## Which biaxial strain in the (0001) plane gives AgBiO2 (R-3m) the wanted density

We look for the biaxial strain in the (0001) plane that brings the density of AgBiO2 (R-3m) to 7.55 g/cm³ (tolerance 0.01 g/cm³), calculating with PBE in the unnamed code. Only the settings 0, +0.5, +1 and +1.5 % are available for runs.

A first run at 0 % yields 7.64 g/cm³. So far the result is too high. It is known that stretching a crystal usually lowers its density, so +1 % is the next setting to try. It gives 7.55 g/cm³. This is within the tolerance, so the search ends.